## Screening crystals that contain calcium for a target effective hole mass

Among 11 crystals that contain calcium, which reaches an effective hole mass of 2.00 mₑ to within 0.07 mₑ? CP2K calculations with rev-vdW-DF2, one candidate at a time, will tell.

Previous calculations provide the minimum direct gap for each candidate, shown in the table.

| candidate | structure | minimum direct gap (eV) |
|---|---|---|
| CaZn2P2 | P-3m1 | 0.943 |
| CaMg2Sb2 | P-3m1 | 1.256 |
| CaF2 | fluorite | 7.292 |
| CaBrCl | Cmmm | 4.655 |
| CaSe | rock salt | 2.908 |
| Ca4P2O | I4/mmm | 1.480 |
| SrCaAsI | Pmm2 | 0.964 |
| CaO | rock salt | 4.070 |
| Ca3Te2Se | P-6m2 | 2.519 |
| Ca2Bi2Se5 | P-3m1 | 0.750 |
| CaAlSiH | P3m1 | 1.252 |

In earlier results for crystals that contain calcium, minimum direct gaps and effective hole masses mostly rise together: a larger minimum direct gap, a larger effective hole mass. The selection follows this trend. We start with SrCaAsI and obtain 0.86 mₑ. Too low, so next comes a crystal with a larger minimum direct gap: CaBrCl, at 4.655 eV. It gives 2.03 mₑ. The crystal fits the target 2.00 mₑ. The search is finished.